The search looked for an elastic constant C12 of 175.01 GPa, within 8.00 GPa, among 12 crystals of space group P-3m1 that contain nitrogen. Each candidate was calculated in turn in SevenNet 0.13.0 at the SevenNet-0 level.

Values of formation energy from earlier calculations were available for all candidates and are given below.

| candidate | formation energy (eV/atom) |
|---|---|
| HfMo3N4 | -0.703 |
| Ti2CrWN4 | -0.981 |
| Sc2InN3 | -1.217 |
| Zr2NbCN2 | -1.206 |
| VWN2 | -0.720 |
| Hf2MoN3 | -1.240 |
| Zr2MoN3 | -1.159 |
| Nb2VCN2 | -0.797 |
| Hf2NbCN2 | -1.284 |
| Ti2MoN3 | -1.264 |
| Hf2SeN2 | -1.713 |
| Ti5NbN6 | -1.659 |

In earlier results for crystals of space group P-3m1 that contain nitrogen, those with a higher formation energy tended to have a higher elastic constant C12. Candidates were chosen with this in mind. The search began with HfMo3N4, which gave 245.35 GPa. Too high. The search moved to a lower formation energy and chose Ti2CrWN4, at -0.981 eV/atom, which gave 386.49 GPa. The value for Ti2CrWN4 ran against the rule of thumb. The formation energy was therefore not the only factor. Since the value exceeded the target, the next candidate was Hf2SeN2, with a lower formation energy of -1.713 eV/atom. Its result was 147.09 GPa. A linear estimate from the last two results placed the target near a formation energy of -1.628 eV/atom. The closest candidate left was Ti5NbN6, with -1.659 eV/atom, which gave 178.01 GPa. As this crystal met the target of 175.01 GPa, it was taken as the result of the search.